Which of 9 crystals of space group P4mm that contain fluorine has a volume per atom of 17.35 Å³, within 0.40 Å³? The volume per atom is calculated with r2SCAN in the unnamed plane-wave code, one candidate at a time. Here is the mean atomic mass of every candidate, which is known beforehand.

```
candidate    mean atomic mass (u)
La2AsClF2                      71
La2BiClF2                      93
Sr2Cu2SeSF2                    56
Sr2Li2SeSF2                    42
Ba2IBrF2                       87
Sr2Au2SeSF2                    90
Ba2IClF2                       79
La2SbClF2                      79
BaSrCu2S2F2                    57
```

Previous results for crystals of space group P4mm that contain fluorine point to a simple pattern. Where the mean atomic mass is higher, the volume per atom is mostly larger as well, and the search follows that.

The search opens with BaSrCu2S2F2, and the result is 17.86 Å³.

Too high, so the next pick has a lower mean atomic mass. That is Sr2Cu2SeSF2, at 56 u, and it comes out at 17.46 Å³.

That matches 17.35 Å³ closely enough, so this crystal is the one.